Which of 12 crystals that contain cobalt has a mean nearest-neighbour distance of 2.135 Å, within 0.040 Å? The mean nearest-neighbour distance is calculated with rev-vdW-DF2 in VASP, one candidate at a time. Already available for every candidate is its mean atomic mass:

```
candidate         mean atomic mass (u)
CoCuTe3 (C2/m)                     101
CoPI (Pca2_1)                       72
CoTe2 (Pa-3)                       105
CoNiI4 (C2/m)                      104
CoNiBi2O6 (P4mm)                    63
LiCoPO4 (I-4)                       23
CoPS3 (C2/m)                        37
CoGe (CsCl type)                    66
CoSbH3 (Cmcm)                       37
CoBiS3 (P4mm)                       73
TlCo2S2 (I4/mmm)                    77
ZrCoH3 (Cmcm)                       31
```

The mean atomic mass serves as a guide here, since earlier results for crystals that contain cobalt show that a higher mean atomic mass mostly comes with a larger mean nearest-neighbour distance.

CoGe comes first and gives 2.529 Å. The value exceeds the target, so the next candidate has a lower mean atomic mass. CoPS3, at 37 u, gives 2.159 Å. This is the crystal that was looked for. Total: two runs.